Finding the pressure that gives Si3GeSn2 (I-4m2) a chosen lattice parameter a

We seek the pressure at which Si3GeSn2 (I-4m2) has a lattice parameter a of 4.138 Å, to within 0.003 Å, and determine it with PBE calculations in GPAW. Only a discrete set of settings can be examined here, namely 0, 1, 2 and 3 GPa.

We begin at 0 GPa and obtain 4.181 Å. It helps here to recall that pressure usually shortens the lattice parameters. The value obtained so far is too high, so the next run uses 2 GPa, on the side this indicates, and yields 4.138 Å. That is within the tolerance. The answer is 2 GPa, with a value of 4.138 Å, found after two runs.